Calculations with LDA in VASP are used to identify which of 9 crystals of space group P6_3/mmc that contain selenium has a density of 5.294 g/cm³, within 0.080 g/cm³. The candidates are treated one at a time. For all candidates, the mean atomic mass is available beforehand. The values are as follows.

| candidate | mean atomic mass (u) |
|---|---|
| K2Se | 52.4 |
| PtSe2 | 117.7 |
| NaNbSe2 | 68.5 |
| InSe | 96.9 |
| CuSe | 71.3 |
| ScInSe3 | 79.3 |
| MoSe2 | 84.6 |
| NbSe2 | 83.6 |
| SnSe2 | 92.2 |

Among crystals of space group P6_3/mmc that contain selenium, a higher mean atomic mass has mostly gone with a higher density in earlier results, and the search makes use of this.

Starting with ScInSe3, the calculation gives a density of 5.163 g/cm³.

With the value too low, MoSe2 is chosen next for its higher mean atomic mass of 84.6 u. Its result is 7.221 g/cm³.

A straight line through the last two results puts the target at a mean atomic mass of about 79.6 u. NbSe2 comes nearest among those left, at 83.6 u. It gives 6.852 g/cm³.

The search ends here without a match. Taken together with the guiding rule, the results so far place the mean atomic mass of the wanted crystal between 79.3 u and 83.6 u, yet none of the untried candidates falls in this interval. The closest result, obtained after three runs, was that of ScInSe3, at 5.163 g/cm³.